The aim is to find the biaxial strain in the (100) plane that brings the strain normal to the plane of HfRh3Ir3As4 (Amm2) to 2.8 %, within 0.3 %. We answer this with MACE-MPA-0 in MACE. The available settings are limited to -2, -1, +1 and +2 %.

Our starting point is +2 %, with a result of -2.8 %. The current value is too low. Since a crystal that is stretched in a plane usually gets thinner across it, the next run uses +1 % and gives -1.4 %. A linear estimate from the last two runs places the target near -2.0 %. We run the closest available setting, -2 %, and obtain 3.0 %. This lies within the tolerance of the target, and the search ends here.